In this example we search among 12 films that contain gallium. The goal is a band gap of 2.36 eV, within 0.08 eV. We run PBEsol calculations in VASP, one candidate after another.

Before we start, let us look at what is known. Earlier calculations provide the mean nearest-neighbour distance of each candidate. The table lists them.

| candidate | crystal structure | film | mean nearest-neighbour distance (Å) |
|---|---|---|---|
| Al2GaInP4(11-20) | P3m1 | 9.8 Å | 2.3598 |
| ScAl2GaO6(10-10) | P-3m1 | 10.9 Å | 1.8756 |
| Sc2GaN3(001) | I4/mmm | 13.2 Å | 2.1174 |
| Ga2AsN(100) | Pmn2_1 | 7.1 Å | 2.0352 |
| GaIn3P4(010) | Cm | 8.1 Å | 2.4295 |
| Sc2GaInO6(10-10) | P-3m1 | 11.7 Å | 2.0247 |
| AlGaNi2(110) | – | 8 Å, Ga at the surface | 2.4353 |
| GaFe3(0001) | P6_3/mmc | 6.2 Å | 2.4782 |
| Ga2InSbP2(11-20) | P3m1 | 8.1 Å | 2.4417 |
| AlGaInSb3(11-20) | P3m1 | 8.9 Å | 2.6798 |
| Al2GaIn2As5(010) | Cm | 4.1 Å | 2.4456 |
| MgGaNi2(110) | Heusler | 4.1 Å | 2.4614 |

For films that contain gallium, a larger mean nearest-neighbour distance mostly goes with a smaller band gap. Earlier results show this. It helps us pick the next candidate. The search starts at MgGaNi2(110). There the band gap is 0.00 eV. This falls short of the target. Next we look for a smaller mean nearest-neighbour distance. We take ScAl2GaO6(10-10), whose mean nearest-neighbour distance is 1.8756 Å. It yields 2.40 eV. Here we have found the crystal we were looking for. No more candidates need checking.